Target maximum zone-centre phonon frequency without LO shift among crystals of space group P4/mmm

Sought is a crystal among 9 crystals of space group P4/mmm whose maximum zone-centre phonon frequency without LO shift is 484.80 cm⁻¹ (within 7.00 cm⁻¹). Candidates are calculated one after the other with PET-OMat-S, using UPET 0.3.1.

Known values of mean atomic mass for all candidates are given in the following table.

\begin{tabular}{lr}
\hline
candidate & mean atomic mass (u) \\
\hline
ZnGeTe2 & 98.3 \\
NaTaSO2 & 53.6 \\
KPd2As2 & 80.4 \\
Ba2MnHgS4 & 82.3 \\
NiAg2Ru & 93.9 \\
Zn4As2S & 63.3 \\
Mn4In5Ni & 85.3 \\
NaBiTe2 & 121.8 \\
MnAl2Ni3 & 47.5 \\
\hline
\end{tabular}

The candidates were chosen with the help of a trend seen in earlier results for crystals of space group P4/mmm: where the mean atomic mass is higher, the maximum zone-centre phonon frequency without LO shift is mostly lower.

A first calculation for NiAg2Ru yields 212.78 cm⁻¹. The result is below the target. NaTaSO2, whose mean atomic mass is lower (53.6 u), is calculated next, and 484.35 cm⁻¹ is obtained. This crystal matches the target of 484.80 cm⁻¹ within the tolerance and is taken as the result of the search.